## Dependence of the minimum direct gap of SiS2 (CdI2 type) on biaxial strain in the (0001) plane

At what biaxial strain in the (0001) plane does the minimum direct gap of SiS2 (CdI2 type) reach 2.345 eV within 0.008 eV? Runs with r2SCAN+D3(BJ) in the unnamed plane-wave code settle this. Calculations are available only at -1.5, 0, +1.5 and +3 %, so the answer must be chosen from these settings.

The first run, at −1.5 %, gives 2.396 eV.

The opening run, at the outermost setting, returned a value that is too high. The remaining candidates all lie on one side of it, so 0 % follows, with a result of 2.342 eV. With this result inside the tolerance, the search stops.